Worked example: the pressure at which AlBiO3 (R3c) reaches a given volume per atom

At what pressure does the volume per atom of AlBiO3 (R3c) reach 11.4 Å³, to within 0.1 Å³? We answer this with calculations using PET-OMat-S in UPET 0.3.1. Only the settings 0, 2.5, 5 and 10 GPa can be computed. Intermediate values are not available.

Starting at 5 GPa, the result is 11.0 Å³.

It is known that pressure lowers the volume per atom. With the present result too low, that points us towards 0 GPa, and the calculation there gives 11.4 Å³.

This is within the tolerance, so the search stops here.